**Locating a chosen mean nearest-neighbour distance among crystals that contain oxygen**

Among 12 crystals that contain oxygen, we look for one whose mean nearest-neighbour distance comes to 2.149 Å, allowing 0.020 Å. The mean nearest-neighbour distance is obtained with PBE in CP2K 2026.2, candidate by candidate.

As a guide, the known mean atomic mass of each candidate is collected in the table that follows.

```
candidate   structure  mean atomic mass (u)
LuTaO4         Pmn2_1                    70
YTaO4        I4_1/amd                    56
GeO2           P6_322                    35
Ba3SrNb2O9   P6_3/mmc                    55
Hf3SnO8         P-4m2                    65
HfSiGeSnO8       Cmm2                    44
HfTiPb2O6        P4/m                    74
InAg3O2          R-3m                    78
GaIn2Cu3O6       C2/m                    49
YVO4           I4_1/a                    34
Sr2Si2GeO8       P4bm                    33
BaSrTa2O6       Fm-3m                    68
```

Previous results for crystals that contain oxygen indicate that a higher mean atomic mass mostly comes with a larger mean nearest-neighbour distance. Candidates are chosen with this in mind.

The search starts with Sr2Si2GeO8. Its mean nearest-neighbour distance is 1.788 Å. Below the target as it is, this result calls for a crystal with a higher mean atomic mass. The choice falls on LuTaO4, with 70 u, which gives 1.933 Å. Since the value falls short of the target, the search moves to InAg3O2, whose mean atomic mass of 78 u is higher. Its result is 2.151 Å. Since this falls within the tolerance, the search is complete and this crystal is the answer.